## Target formation energy in crystals that contain indium: a candidate search

Which of 9 crystals that contain indium has a formation energy of −0.4562 eV/atom, within 0.0200 eV/atom? This was determined by calculating the formation energy of one candidate at a time in UPET with PET-MAD-S 1.6.

The mean atomic mass is already known for every candidate and is listed below.

| candidate | structure | mean atomic mass (u) |
|---|---|---|
| Sc6InN7 | Immm | 34.47 |
| AlIn2SbP2 | I-4m2 | 73.39 |
| In2Ag2TeS3 | C2 | 83.64 |
| AlIn5As5P | Pm | 83.89 |
| GaInBiAs | R3m | 117.11 |
| In2Se3 | Cc | 93.31 |
| In4Se5S | P1 | 88.62 |
| In5AuS8 | F-43m | 73.40 |
| In4AgAu3I4N4 | C2 | 107.61 |

Earlier results for crystals that contain indium indicate that those with a higher mean atomic mass mostly have a higher formation energy, and the choice was guided by this. Sc6InN7 was calculated first and gives −1.8949 eV/atom. This is too low, so a crystal with a higher mean atomic mass is taken next: In2Se3, with a mean atomic mass of 93.31 u. It gives −0.6853 eV/atom. From a straight line through the two most recent results, a mean atomic mass of about 104.45 u is expected to meet the target. In4AgAu3I4N4, with 107.61 u, is nearest among those left and yields 0.0974 eV/atom. No crystal meeting the criterion was identified in three runs. The required mean atomic mass is estimated to lie between 93.31 u and 107.61 u, judging from the results obtained and the rule followed in the search. None of the candidates not yet computed has a value in that range. The best result was recorded for In2Se3: −0.6853 eV/atom.